# Determination of the pressure required for a given lattice parameter c of Ti3WSi4 (Pm)

Calculations with PBE, carried out in SIESTA 5.4.2, are used to find the pressure at which Ti3WSi4 (Pm) has a lattice parameter c of 6.316 Å, to within 0.005 Å. At settings other than 0, 2.5, 5 and 7.5 GPa, no runs could be done.

At 0 GPa, the first calculation yields 6.427 Å. It is known that pressure usually shortens the lattice parameters. With the current value too high, the search therefore moves to 5 GPa, where the result is 6.352 Å. By a linear estimate based on the last two runs, the target lies at about 7.4 GPa. The next run is therefore at 7.5 GPa, with the result 6.318 Å. Since this value satisfies the tolerance, the search terminates after three runs.